Our task is to find a crystal. It should have a band gap of 5.30 eV, within 0.20 eV. The candidates are 15 crystals that contain oxygen, and we calculate them one by one with r2SCAN in VASP. Before we start, let us look at what is known. Earlier calculations provide the formation energy of each candidate. The table lists them.

```
candidate   structure  formation energy (eV/atom)
AlHgNO           Pmma                      -1.222
BaSrPb2O6        P4mm                      -1.889
ScIn2Cu3O6       C2/m                      -1.756
K2NbSbO6        Fm-3m                      -2.259
Li2NbBiO6        P4/m                      -1.931
InCuW2O8         C2/c                      -2.012
ZnCdW4O10        Amm2                      -1.666
Cu5Au3O4           C2                      -0.325
Sr2WTeO8          I-4                      -2.431
LuYSi2O7         C2/m                      -3.538
Ag8OF3          P-3m1                      -0.675
YGaO3            C2/m                      -2.880
HfTi2WO8           Cm                      -3.084
Mg4SiSnO8       F-43m                      -2.769
In4SeSO4        P-6m2                      -1.348
```

Earlier work on crystals that contain oxygen gives us a hint. If the formation energy is higher, the band gap is mostly smaller. We follow this hint when choosing.

Let us begin with K2NbSbO6. Its band gap is 2.84 eV. This result is too low. So we pick a crystal with a lower formation energy. We choose LuYSi2O7, whose formation energy is -3.538 eV/atom. It gives 5.34 eV. Here we have found the crystal we were looking for. No more candidates need checking.